Using the unnamed code with r2SCAN, we search for the biaxial strain in the (001) plane at which the volume per atom of ZrGeO4 (I4_1/a) equals 10.56 Å³ within 0.02 Å³. Calculations are possible at -1.5, -0.75, 0, +0.75 and +1.5 %, but not at any setting in between.

The first calculation is made at 0 % and gives 10.48 Å³. At this stage the value is too low. We know that stretching a crystal usually gives it more volume, so we move to +0.75 % and obtain 10.57 Å³. The target of 10.56 Å³ is met within the tolerance, and the search ends here. If we interpolate between the runs, exactly 10.56 Å³ corresponds to about +0.667 %.